# Biaxial strain in the (110) plane required for a target density in ZnTe (zinc blende)

The question considered is which biaxial strain in the (110) plane brings the density of ZnTe (zinc blende) to 5.622 g/cm³, with a tolerance of 0.010 g/cm³. It is answered by SevenNet-l3i5 calculations in SevenNet. The search is restricted to the computed settings, namely -3, -2, -1 and 0 %.

The first run, at 0 %, gives 5.416 g/cm³. As stretching a crystal usually lowers its density, and the value obtained so far was too low, the search continued with -1 %. The result was 5.483 g/cm³. On a straight line through the last two results, the target lies at approximately -3.1 %. At -3 %, the closest available setting, the value is 5.618 g/cm³. The search is complete. The setting -3 % gives 5.618 g/cm³, within the tolerance.

The following table gives all runs described above, in the order in which they were made.

| strain (%) | density (g/cm³) |
|---|---|
| 0 | 5.416 |
| -1 | 5.483 |
| -3 | 5.618 |